# Screening crystals that contain oxygen for a target mean nearest-neighbour distance

Among 12 crystals that contain oxygen, we look for a mean nearest-neighbour distance of 2.119 Å, allowing 0.010 Å. Candidates are calculated one after another with PBEsol in Quantum ESPRESSO.

Each candidate's mean atomic mass is already available, as shown below.

| candidate | structure | mean atomic mass (u) |
|---|---|---|
| NbCuO3 | Cc | 40.89 |
| Ca2TiSiO6 | P4/mmm | 25.21 |
| ZrCdO3 | R32 | 50.33 |
| BaSrFeCuO6 | F-43m | 44.03 |
| La2VCrO6 | R-3 | 47.68 |
| TiO | WC type | 31.93 |
| HfV2SiO8 | I-4 | 36.37 |
| Li7ZrO6 | R3 | 16.84 |
| CoRh2O4 | spinel | 46.96 |
| HfSnPb2O6 | P4mm | 80.76 |
| MgBe3O4 | Pm | 14.42 |
| GaBiO3 | R3c | 65.34 |

Earlier results for crystals that contain oxygen show that those with a higher mean atomic mass mostly have a larger mean nearest-neighbour distance, which guides our choice among them.

We start with BaSrFeCuO6, which gives 2.057 Å.

Since the value falls short, we try ZrCdO3, whose mean atomic mass is higher at 50.33 u. It gives 2.119 Å.

The search ends here, since this crystal is the one that matches 2.119 Å.